This search uses PBE in VASP to find out at which strain along [100] under uniaxial stress the mean nearest-neighbour distance of ZrTiNbN3 (Imm2) comes to 2.1689 Å, within 0.0007 Å. For this, the options are -2.25, -1.5, -0.75 and 0 %, with nothing outside that list.

Run one is at 0 % and comes out at 2.1785 Å.
The value so far is too high. Since stretching a crystal usually moves its atoms apart, the next run uses −1.5 %, which gives 2.1692 Å.
Close enough to 2.1689 Å, so no further runs are needed.